The elastic constant C11 we want: a search through crystals of space group P-6m2

I search 10 crystals of space group P-6m2 for an elastic constant C11 of 137.93 GPa, within 7.00 GPa. Each candidate gets its own r2SCAN+rVV10 calculation in the unnamed plane-wave code.

The formation energy of each candidate is known from earlier calculations and appears in the table below.

| candidate | formation energy (eV/atom) |
|---|---|
| WMoTe4 | −0.1948 |
| W3MoSe8 | −0.6498 |
| CrMoS4 | −0.8957 |
| ScAlIn2O6 | −2.6983 |
| W3MoS8 | −1.0129 |
| ScAlGa2O6 | −2.6790 |
| WMo3S8 | −1.0506 |
| BN | −1.4095 |
| Cu2SeS | −0.1449 |
| RbPb2AsBr2 | −1.0389 |

Earlier results for crystals of space group P-6m2 show that those with a higher formation energy mostly have a lower elastic constant C11, and I use that to guide the choice.

The first candidate is W3MoSe8, with an elastic constant C11 of 198.80 GPa.

The value is too high. Next is WMoTe4, with a higher formation energy of −0.1948 eV/atom, and it gives 134.06 GPa.

This meets the target 137.93 GPa within the tolerance, and the search ends with this crystal.